Target: a net spin moment per atom of 0.6 μB, within 0.1 μB. Candidates: 12 crystals that contain oxygen. Each is calculated in turn with r2SCAN, using GPAW 26.7.0.

Each candidate's volume per atom, as found in earlier calculations, is given in the table.

| candidate | structure | volume per atom (Å³) |
|---|---|---|
| VFeO3 | R3c | 10.119 |
| TiTaO4 | P-42_1m | 11.334 |
| SrCaRu2O6 | Imm2 | 11.792 |
| MnGeO3 | R3c | 9.937 |
| CuSnO3 | R-3 | 11.270 |
| MnSnO3 | R-3 | 12.069 |
| ZnFe4NiO8 | R3m | 10.690 |
| Mg2Mn3O8 | C2/m | 10.157 |
| Ba2CoMoO6 | Fm-3m | 13.142 |
| MoO2 | rutile | 11.392 |
| Sr2RuSnO6 | I4/m | 12.783 |
| ZnCuSn2O6 | R3 | 11.323 |

Since earlier results for crystals that contain oxygen mostly pair a larger volume per atom with a smaller net spin moment per atom, the search is guided by the volume per atom.

First candidate: SrCaRu2O6, with 0.4 μB.

The value falls short of the target, so the choice moves to a smaller volume per atom. MoO2 (11.392 Å³) gives 0.7 μB.

That is the crystal we were looking for, found after two runs.